At which biaxial strain in the (0001) plane does the in-plane stress of Ge3N4 (P6_3/m) come to −6.4 GPa, within 0.6 GPa? This is determined here with PBEsol calculations carried out in GPAW 26.7.0. Runs can be carried out only at -1.5, -0.75, +0.75 and +1.5 %, so the answer has to be found among these settings.

As a starting point, a run at +1.5 % yields 6.0 GPa.

More stretching needs more tensile stress, as is known from physics. With the current value too high, this fixes the side on which the next setting lies, and +0.75 % was therefore run. Its result was 3.0 GPa.

By a linear estimate from the two most recent runs, the target lies at about −1.60 %. The calculation at the nearest available setting, −1.5 %, gives −6.2 GPa.

This result lies close enough to the target, so no further runs are needed.